Goal: find, among 10 films with (11-20) faces that contain sulfur, one with a surface energy of 0.90 J/m² (±0.02 J/m²). Each candidate is calculated in turn with PET-MAD-S 1.6+D3(BJ) in UPET 0.3.1.

Here are the candidates with their mean nearest-neighbour distance, taken from earlier calculations:

```
candidate           crystal structure    film  mean nearest-neighbour distance (Å)
In2CS(11-20)                     P3m1   7.6 Å                               2.2377
CdZnS2(11-20)                    P3m1   7.9 Å                               2.3313
KBiS2(11-20)                     R-3m  10.2 Å                               2.8045
Zn3Cd2S5(11-20)                   R3m   5.9 Å                               2.3163
ZnAlPS(11-20)                     R3m  17.2 Å                               2.2952
NaS(11-20)                   P6_3/mmc   4.5 Å                               2.4202
Al2CS(11-20)                      R3m   3.4 Å                               1.9979
Zn2Cd3Se2S3(11-20)                R3m   8.1 Å                               2.3996
ZnS(11-20)                   wurtzite  11.3 Å                               2.2816
ZnCd2SeS2(11-20)                 P3m1   6.2 Å                               2.3970
```

Among films with (11-20) faces that contain sulfur, those with a larger mean nearest-neighbour distance have mostly had a lower surface energy in earlier results. That guides which candidate to try.

Zn2Cd3Se2S3(11-20) goes first and gives a surface energy of 0.51 J/m². Too low. A smaller mean nearest-neighbour distance should help, so the next candidate is Al2CS(11-20), with a mean nearest-neighbour distance of 1.9979 Å. It gives 0.91 J/m². That is the one, so no further candidates need to be checked.